We search for the pressure that brings the lattice parameter c of AlP (wurtzite) to 6.170 Å, within 0.008 Å, using PET-OMAD-S calculations in UPET. Only the settings 0, 2, 4 and 8 GPa are accessible to the calculations.

At 0 GPa, the first run yields 6.341 Å.

Because pressure usually shortens the lattice parameters, a value that is too high points to the next setting, 2 GPa. It gives 6.293 Å.

The last two runs, joined by a straight line, point to about 7.1 GPa. The nearest setting, 8 GPa, gives 6.175 Å.

This satisfies the target within tolerance, and the search ends.